Among 8 crystals that contain cadmium, one is sought whose Young's modulus equals 177.15 GPa to within 2.00 GPa. Calculations with SevenNet-0 in SevenNet 0.13.0 are made for a single candidate at a time. Earlier calculations give the following values of formation energy for the candidates.

```
candidate,formation energy (eV/atom)
Mg3CdO4 (P2/m),-2.24
MgZnCd2O4 (P-4m2),-1.53
Cd4Hg4SeS7 (Pm),-0.39
ZnCd2TeS2 (Imm2),-0.58
ZnCd2TeSeS (Pmm2),-0.58
ZnCdO2 (P3m1),-1.21
Cd6Te3SeS2 (P31m),-0.53
Mg2ZnCd3Se6 (P2/m),-0.69
```

Among crystals that contain cadmium, a higher formation energy has mostly gone with a lower Young's modulus in earlier results. This trend is used to choose which candidate to try.

1. Starting with ZnCdO2 gives a Young's modulus of 70.36 GPa.
2. Since the result is below the target, Mg3CdO4 is chosen next for its lower formation energy of -2.24 eV/atom. Its result is 176.82 GPa.

This meets the target of 177.15 GPa to within tolerance, and the search among the crystals ends.